### Selection of crystals of space group Imm2 that contain phosphorus by minimum direct gap

For 12 crystals of space group Imm2 that contain phosphorus, the minimum direct gap is calculated successively with r2SCAN in VASP until one is found with a value of 0.84 eV, within 0.06 eV. Prior to these calculations, the structures were relaxed with PBEsol. The candidates and their known values of the mean atomic mass are presented in the following table.

| candidate | mean atomic mass (u) |
|---|---|
| Al2Ga3Sb3P2 | 69.04 |
| In3Sb2P | 103.16 |
| GaIn2P3 | 65.38 |
| AlIn4AsP4 | 68.51 |
| Ga2In3As2P3 | 72.67 |
| AlGa4AsP4 | 50.47 |
| Al3GaInP5 | 42.04 |
| Ga2In3AsP4 | 68.27 |
| Ga2InSbP2 | 73.00 |
| Al5SbAs2P2 | 46.85 |
| In5SbAs2P2 | 90.77 |
| Ga5SbAs2P2 | 68.22 |

The choice of candidates rests on earlier findings for crystals of space group Imm2 that contain phosphorus, according to which their mean atomic masses and minimum direct gaps mostly vary in opposite directions.

The initial candidate, Ga2InSbP2, gives a value of 0.46 eV. The value lies below the target. The next candidate is therefore GaIn2P3, with a lower mean atomic mass of 65.38 u, and its calculation yields 1.35 eV. According to a straight line through the two most recent results, the target corresponds to a mean atomic mass of about 69.75 u. The candidate closest to this value is Al2Ga3Sb3P2, with 69.04 u, and it produces 0.70 eV. As the result is too low, Ga5SbAs2P2 is chosen next, its mean atomic mass of 68.22 u being lower. It produces 0.87 eV. This crystal is therefore the one sought, and the search concludes.